Which of these 13 sheets that contain indium has an ionisation energy of 5.7 eV, within 0.1 eV? We'll check them one by one, using PBEsol in GPAW. Each candidate has a known mean nearest-neighbour distance from earlier calculations. They are listed below.

| candidate | mean nearest-neighbour distance (Å) |
|---|---|
| InSiS3 | 2.248 |
| In2SbBr | 2.914 |
| GaIn2S3 | 2.399 |
| Ga3In3Te2Se4 | 2.543 |
| Ga2InSe2S | 2.437 |
| InCl3 | 2.526 |
| InI3 | 2.913 |
| In3Te2S | 2.626 |
| GaIn5Te2Se4 | 2.641 |
| InBr3 | 2.685 |
| Ga7InSe8 | 2.470 |
| GaIn5Te6 | 2.725 |
| GaIn5Te5Se | 2.716 |

In sheets that contain indium, earlier results link the two the other way round. A larger mean nearest-neighbour distance mostly means a lower ionisation energy. We let that steer the choice.

We start with GaIn5Te6. Its ionisation energy comes out at 5.4 eV. Too low. So next we want a smaller mean nearest-neighbour distance. That's GaIn5Te2Se4, at 2.641 Å. It gives 5.7 eV. So this is the crystal we were looking for.